The objective is to find, among 11 crystals of space group C2/m, a crystal whose bulk modulus is 155.90 GPa within 6.00 GPa. Each candidate is calculated separately with PET-OMat-S in UPET. For each candidate, the mean nearest-neighbour distance is already known from previous calculations and is listed below.

```json
[
  {"candidate": "Sc3Al3In2N8", "mean nearest-neighbour distance (Å)": 2.1171},
  {"candidate": "SiGePb", "mean nearest-neighbour distance (Å)": 2.5270},
  {"candidate": "Sn5Te4Se", "mean nearest-neighbour distance (Å)": 3.1254},
  {"candidate": "NbV2IrO8", "mean nearest-neighbour distance (Å)": 1.9720},
  {"candidate": "Sc5AlN6", "mean nearest-neighbour distance (Å)": 2.2020},
  {"candidate": "Ba3Cu2As4", "mean nearest-neighbour distance (Å)": 2.7645},
  {"candidate": "Cu5AuSn6", "mean nearest-neighbour distance (Å)": 2.6416},
  {"candidate": "Zn2Ni3Sn2", "mean nearest-neighbour distance (Å)": 2.5013},
  {"candidate": "Y2ScAl2N5", "mean nearest-neighbour distance (Å)": 2.1021},
  {"candidate": "Y2Al3InN6", "mean nearest-neighbour distance (Å)": 2.1578},
  {"candidate": "Y6ScGaN8", "mean nearest-neighbour distance (Å)": 2.3587}
]
```

The selection relies on a trend seen in earlier results for crystals of space group C2/m: those with a larger mean nearest-neighbour distance mostly have a lower bulk modulus. For Ba3Cu2As4, the first candidate, the calculated bulk modulus is 38.24 GPa. To raise the result, the next crystal has a smaller mean nearest-neighbour distance: Y2Al3InN6, at 2.1578 Å. Its calculation gives 184.08 GPa. A straight line through the last two results puts the target at a mean nearest-neighbour distance of about 2.2750 Å. Of the remaining candidates, Sc5AlN6 comes nearest (2.2020 Å), and it gives 198.26 GPa. The result for Sc5AlN6 moved away from the target, contrary to the rule of thumb. This indicates that the mean nearest-neighbour distance is not the sole factor. The search continues. To lower the result, the next crystal has a larger mean nearest-neighbour distance: Zn2Ni3Sn2, at 2.5013 Å. Its calculation gives 96.43 GPa. The linear estimate based on the last two results corresponds to a mean nearest-neighbour distance of approximately 2.3265 Å. The next candidate is therefore Y6ScGaN8, with 2.3587 Å, which gives 157.10 GPa. This is the crystal in question, and no further candidates are examined.